## Finding a crystal with a given minimum direct gap among crystals of space group Cm

Which of 12 crystals of space group Cm has a minimum direct gap of 1.40 eV, within 0.20 eV? To answer this, HSE06 calculations are run in VASP 6.6.1 on one candidate after another. The crystal structures used here had been relaxed beforehand with PBE.

Each candidate's mean atomic mass is known from the outset and is listed below.

| candidate | mean atomic mass (u) |
|---|---|
| ScGaO3 | 33 |
| GaIn5N6 | 61 |
| Si2Ge3Sn5 | 87 |
| Sb2Te2Se | 116 |
| Si2Ge | 43 |
| In5BN6 | 56 |
| Ga4AsP3 | 56 |
| Al6SbAs3P2 | 48 |
| YScGa4N6 | 41 |
| NaZrTiBiO6 | 47 |
| ZnCdO2 | 52 |
| Ge4SN4O | 39 |

The choice was guided by a trend seen in earlier results for crystals of space group Cm, namely that a higher mean atomic mass mostly comes with a smaller minimum direct gap.

1. As a starting point, GaIn5N6 is calculated, giving a minimum direct gap of 0.64 eV.
2. This is too low, so a crystal with a lower mean atomic mass is tried next: Al6SbAs3P2, whose mean atomic mass is 48 u. It gives 2.07 eV.
3. With the result too high, In5BN6 is chosen next for its higher mean atomic mass of 56 u. It gives 0.73 eV.
4. A straight line through the last two results puts the target at a mean atomic mass of about 52 u. Of the remaining candidates, ZnCdO2 comes nearest, with 52 u, and it gives 1.44 eV.

Since this lies within the tolerance, the crystal in question is the one sought, and the search stops after four runs.